### The biaxial strain in the (001) plane at which Al4Cu3Pt (P4/mmm) reaches a target density

The question here is which biaxial strain in the (001) plane sets the density of Al4Cu3Pt (P4/mmm) to 7.62 g/cm³, within 0.01 g/cm³, and we answer it with PBEsol calculations in GPAW. Only the settings -1.5, 0, +1.5 and +3 % are open to calculation.

Our first run uses +1.5 % and returns 7.52 g/cm³. The current result is too low. It is known that stretching a crystal usually lowers its density. The search accordingly steps to 0 %, where the value becomes 7.62 g/cm³. The result meets the target within the tolerance, and the search stops after two runs.